MgGeN2 (Pna2_1): setting the formation energy through the choice of share of Ge replaced by Si

I searched for the share of Ge replaced by Si that gives MgGeN2 (Pna2_1) a formation energy of -0.5718 eV/atom, accepting a deviation of 0.0300 eV/atom. All runs used PBE with VASP. The available settings are limited to 0, 25, 50, 75 and 100 %, so the answer has to be taken from among these.

At 50 %, the calculation gives -0.8839 eV/atom. This falls short of the target. To find out which direction raises it, a second run at 0 % was made, giving -0.5880 eV/atom. This lies within the tolerance, so the search ends here.